# Screening crystals that contain scandium for a chosen band gap

Among 13 crystals that contain scandium, we seek one whose band gap is 3.84 eV, to within 0.20 eV. Each candidate is calculated in turn with PBE, using GPAW.

We begin from the values of formation energy found in earlier calculations, which are given for each candidate in the table.

| candidate | formation energy (eV/atom) |
|---|---|
| Sc2Sn2Se5 (Cm) | -1.0660 |
| Sc3TaO7 (Cmmm) | -3.1449 |
| ScAgSe2 (P4/mmm) | -0.9422 |
| KScRu2O6 (Amm2) | -1.5185 |
| ScGeSbSe4 (I-4m2) | -0.6677 |
| ScNbFe4 (F-43m) | -0.2178 |
| ScAlO3 (R32) | -3.1666 |
| ScInS3 (P6_3/mmc) | -1.1198 |
| ScAl2GaN4 (P4mm) | -0.9869 |
| Lu2ScGa9 (P-3m1) | -0.4803 |
| YSc (R-3m) | 0.0777 |
| LuScP2O8 (I-4m2) | -2.8687 |
| Sc2SiSnO7 (Cm) | -2.7374 |

Since earlier results for crystals that contain scandium show that a higher formation energy mostly accompanies a smaller band gap, we let the formation energy guide the choice.

We begin with ScAlO3, for which the calculation gives 4.40 eV. The result exceeds the target. We therefore turn to LuScP2O8, whose formation energy is higher at -2.8687 eV/atom, and obtain 4.29 eV. Assuming a straight-line relation between the last two results, we arrive at a formation energy of about -1.6500 eV/atom. Taking KScRu2O6, at -1.5185 eV/atom the nearest remaining, we find 0.00 eV. The last two results suggest, on a straight line, a formation energy of about -2.7271 eV/atom. We therefore calculate Sc2SiSnO7, whose formation energy of -2.7374 eV/atom is the closest remaining, and obtain 3.83 eV. The value is within the tolerance of the target, and this crystal is the one sought.